There are 13 films with (11-20) faces to choose from, and the aim is a surface energy of 1.999 J/m², within 0.080 J/m². Each candidate's surface energy is computed separately at the SevenNet-0 level in SevenNet. From earlier work, the mean nearest-neighbour distance is available for each of the candidates, and is collected in the following table.

```
candidate,crystal structure,film,mean nearest-neighbour distance (Å)
AlInCu2O4(11-20),R-3m,6.1 Å,1.874
LiCuS(11-20),P6_3/mmc,5.8 Å,2.282
In3Sb2As(11-20),P3m1,4.5 Å,2.736
TiZnO3(11-20),R-3,5.1 Å,1.903
TiWN(11-20),P3m1,7.5 Å,2.036
MgCdTeS(11-20),R3m,6.5 Å,2.523
CdHg(11-20),R-3m,3.5 Å,3.065
CdPbTeSe(11-20),R3m,6.5 Å,2.773
NbVCN(11-20),P3m1,5.8 Å,1.972
NiSe(11-20),R3m,9.8 Å,2.336
GaInSbP(11-20),P3m1,4.3 Å,2.480
ZrNbCN(11-20),R3m,9.6 Å,2.159
CoPt(11-20),R-3m,6.7 Å,2.522
```

The choice is guided by earlier results for films with (11-20) faces, in which the surface energy is mostly lower where the mean nearest-neighbour distance is larger. First in line is TiWN(11-20), with a calculated surface energy of 2.406 J/m². The value lies above the target, and ZrNbCN(11-20), whose mean nearest-neighbour distance of 2.159 Å is larger, is tried next. The result is 2.077 J/m². This is the crystal that was looked for, and no further candidates need be examined.